The question is which of 10 crystals that contain fluorine has a band gap of 8.9 eV, within 0.1 eV. The band gap is calculated with HSE06 in the unnamed plane-wave code, one candidate at a time. The geometries come from an earlier relaxation with r2SCAN.

Each candidate's mean atomic mass, known beforehand, is given below.

```
candidate        mean atomic mass (u)
CaF2 (rutile)                   26.02
MgF2 (rutile)                   20.77
CaF2 (Pnnm)                     26.02
Li2SiF6 (P321)                  17.33
CaF2 (fluorite)                 26.02
Li2SnF6 (P321)                  27.40
CaF2 (Pnma)                     26.02
Li2PbF6 (P321)                  37.23
CaF2 (P6_3/mmc)                 26.02
Li2GeF6 (P321)                  22.28
```

Among crystals that contain fluorine, a higher mean atomic mass has mostly come with a smaller band gap in earlier results, which guides the selection.

Starting with Li2PbF6, the result is 5.5 eV. The result is too low, which points to a lower mean atomic mass. The next candidate is therefore CaF2 (rutile), with a mean atomic mass of 26.02 u, and it gives 9.0 eV. The crystal sought is thus found, its value meeting the target of 8.9 eV within the tolerance.